The strain along [100] under uniaxial stress is sought at which ScGa2InN4 (Pm) has a mean nearest-neighbour distance of 2.0161 Å within 0.0004 Å. Each run is a MACE-MPA-0 calculation in MACE 0.3.16. Calculations are available only at 0, +1.5, +3 and +4.5 %.

The first run, at 0 %, gives 2.0078 Å.

The current value is too low. It is known that stretching a crystal usually moves its atoms apart, so the search moves to +1.5 % and obtains 2.0111 Å.

The last step fell short in the right direction, so +4.5 %, further on, comes next: 2.0162 Å.

The result is within the tolerance, so the search stops here, after three runs.

Interpolated between runs, 2.0161 Å corresponds to about +4.44 %.

The table lists every run above in the order in which it was made.

| strain (%) | mean nearest-neighbour distance (Å) |
|---|---|
| 0 | 2.0078 |
| 1.5 | 2.0111 |
| 4.5 | 2.0162 |